Tuning the band gap of Ba2CuO2F (R-3m) by biaxial strain in the (0001) plane

At what biaxial strain in the (0001) plane is the band gap of Ba2CuO2F (R-3m) equal to 2.153 eV, within 0.010 eV? PBEsol calculations in the unnamed plane-wave code give the answer. Runs are possible only at the following settings: -1, 0, +1 and +2 %.

At 0 % the result is 2.240 eV. The value is above the target. With one run the direction is unknown, so a second run follows at +1 %. It gives 2.177 eV. The last step went the right way but not far enough. At +2 %, further on, the result is 2.120 eV. No setting meets the target. +1 % and +2 % are neighbours, and the target lies between their results, but neither is within the tolerance. The closest is +1 %, with 2.177 eV. A straight line between the two results reaches 2.153 eV at about +1.4 %.